Among 10 crystals of four elements, which one reaches a formation energy of -1.500 eV/atom, within 0.100 eV/atom? Calculations with PBEsol in the unnamed plane-wave code go through them one at a time.

From previous calculations, the mean nearest-neighbour distance of every candidate is known. The table lists them.

```
candidate            mean nearest-neighbour distance (Å)
Hf3Ti4TaSi8 (Pm)                                    2.51
Cd2Ag3BiO6 (C2/m)                                   2.10
Al2Ga3InN6 (P31m)                                   1.93
In2Co3Pd3Bi2 (Pmm2)                                 2.53
YScAl2O6 (P-3m1)                                    1.92
Ni2Ir2SiGe (P4mm)                                   2.35
La2AuPt3Si4 (Amm2)                                  2.59
TaAgPtRu (F-43m)                                    2.72
MgZr2BrN3 (P4/mmm)                                  2.24
Sr2ZrGeO6 (Fm-3m)                                   2.09
```

Previous results for crystals of four elements point to a simple pattern. Where the mean nearest-neighbour distance is larger, the formation energy is mostly higher as well, and the search follows that.

We start with Hf3Ti4TaSi8. Its formation energy comes out at -0.823 eV/atom. Above target. Next is Ni2Ir2SiGe, chosen for its smaller mean nearest-neighbour distance (2.35 Å), and it gives -0.351 eV/atom. The value for Ni2Ir2SiGe drifted away from the target despite its mean nearest-neighbour distance. So mean nearest-neighbour distance is not all that matters, and the search carries on. Since the value was above the target, Sr2ZrGeO6 was tried next, with a smaller mean nearest-neighbour distance of 2.09 Å. The result was -2.887 eV/atom. A linear estimate from the last two results points to a mean nearest-neighbour distance of about 2.23 Å. The closest remaining candidate is MgZr2BrN3 (2.24 Å), which gives -1.438 eV/atom. That matches -1.500 eV/atom closely enough, so this crystal is the one.